The task: find, among 13 crystals of space group I4_1/amd, one with a transverse speed of sound of 1.852 km/s, to within 0.090 km/s. Each candidate is calculated separately with PET-OMAD-S in UPET 0.3.1.

From earlier calculations, the volume per atom of each candidate is known:

| candidate | volume per atom (Å³) |
|---|---|
| Si | 15.045 |
| P2Se | 16.892 |
| TiO2 | 11.295 |
| YVO4 | 13.135 |
| YScN2 | 12.768 |
| YAsO4 | 13.199 |
| ZrTiO4 | 12.165 |
| HfTiC2 | 11.147 |
| Sb2Se | 27.860 |
| LuPO4 | 11.711 |
| SnO2 | 13.724 |
| CaCrO4 | 13.477 |
| BaCu2O2 | 16.138 |

Earlier results for crystals of space group I4_1/amd show that a larger volume per atom mostly goes with a lower transverse speed of sound. This guides the choice.

1. First candidate: TiO2. Result: 3.716 km/s.
2. Above the target. Next candidate: P2Se, with a larger volume per atom of 16.892 Å³. Result: 3.615 km/s.
3. Too high. We move to a larger volume per atom and pick Sb2Se, whose volume per atom is 27.860 Å³. This gives 1.912 km/s.

The result is within the tolerance of the target. We have found the crystal.